Problem: for HfTi3Si4 (Pmmm), which biaxial strain in the (001) plane brings the density to 5.97 g/cm³ within 0.01 g/cm³? Each trial is a PBEsol calculation in VASP. The search is restricted to 0, +1.5, +3 and +4.5 %, since no other settings can be run.

Run 1, at 0 %, gives 6.07 g/cm³.

So far the result is too high, and stretching a crystal usually lowers its density. This points to +1.5 %, which gives 5.97 g/cm³. This matches 5.97 g/cm³ within the tolerance, which ends the search.